Among 13 films that contain magnesium, I looked for one with a surface energy of 1.1 J/m², within 0.1 J/m². I calculated the surface energy with PBEsol in VASP 6.6.1, one candidate at a time.

For reference, this table shows the mean nearest-neighbour distance of each candidate from earlier calculations.

\begin{tabular}{lrrr}
\hline
candidate & crystal structure & film & mean nearest-neighbour distance (Å) \\
\hline
Mg2CdO3(100) & C2/m & 13.2 Å & 2.12 \\
Mg2ZnCdS4(11-20) & R-3m & 9.2 Å & 2.44 \\
Cs2MgCdBr6(10-10) & P-3m1 & 6.6 Å & 2.86 \\
MgCd2C3N6(010) & C2/m & 15.5 Å & 1.49 \\
MgIn(110) & P4/mmm & 13.7 Å & 3.15 \\
MgCd2Te3(010) & Imm2 & 6.9 Å & 2.76 \\
MgO(10-10) & wurtzite & 14.3 Å & 1.94 \\
LiMgN(101) & P4\_2/mmc & 11.5 Å & 2.09 \\
MgCd2HgSe4(010) & Cm & 6.4 Å & 2.57 \\
Na2MgCl4(100) & Pbam & 10.3 Å & 2.54 \\
MgBeHgS3(11-20) & P3m1 & 3.9 Å & 2.20 \\
MgCd3Te2S2(11-20) & R3m & 8.7 Å & 2.57 \\
MgZn2O3(100) & Cmc2\_1 & 9.7 Å & 1.93 \\
\hline
\end{tabular}

In my earlier results for films that contain magnesium, those with a larger mean nearest-neighbour distance mostly have a lower surface energy. I used this to guide the choice, but only within films that contain magnesium.

I started with LiMgN(101), whose surface energy came out as 0.8 J/m².

The result was below the target, so the next run was MgZn2O3(100), with its smaller mean nearest-neighbour distance of 1.93 Å. It gave 1.1 J/m².

With this result within the tolerance, the search is over after two runs, and this is the crystal I was after.